## Lattice parameter a of SrMg2BiSb (P3m1) as a function of share of Mg replaced by Cd

Search log for SrMg2BiSb (P3m1): which share of Mg replaced by Cd gives a lattice parameter a of 8.2879 Å, with a tolerance of 0.0030 Å? Each point is an r2SCAN calculation in the unnamed code. Of all possible settings, only 0, 25, 50, 75 and 100 % can be used in a run.

At 50 %, the first calculation returns 8.2707 Å.

Below target so far. To find out which way to go, the next run is at 0 % and gives 8.2571 Å.

That step went the wrong way, so the next run is on the other side, at 75 %. It gives 8.2881 Å.

That is within tolerance, so the search stops here.